This section searches for the biaxial strain in the (0001) plane that brings the in-plane stress of Al5GaIn2N8 (P3m1) to -3.112 GPa, within 0.600 GPa. All runs use PBE in VASP. For this question, the available settings are -1.6, -0.8, +0.8 and +1.6 %, and we cannot compute any values in between.

We start at +1.6 % and obtain 5.311 GPa. So far the result is too high. We know that more stretching needs more tensile stress. This points to -0.8 %, which yields -2.927 GPa. This meets the target of -3.112 GPa within the tolerance, and the search finishes after two runs.